The question was at which pressure the mean nearest-neighbour distance of ZnAlAuO4 (R3m) would reach 1.89 Å, within 0.01 Å, and we answered it with LDA calculations in SIESTA. Only the settings 0, 4, 8 and 16 GPa are admissible for the calculations.

At 0 GPa, the starting point, the calculation gave 1.94 Å. Since pressure usually brings the atoms closer together, and our value was too high, we went to 4 GPa next. It came out at 1.92 Å. A straight line through the last two runs reached the target at about 10.0 GPa. The nearest setting available was 8 GPa, and it gave 1.91 Å. We drew a straight line through the last two points, which hit the target near 16.0 GPa. We ran at 16 GPa, the closest setting we had, and got 1.89 Å. That landed within the tolerance, which ended the search.

All of the runs from above are collected in the table below, first to last.

```
pressure (GPa)  mean nearest-neighbour distance (Å)
0                                              1.94
4                                              1.92
8                                              1.91
16                                             1.89
```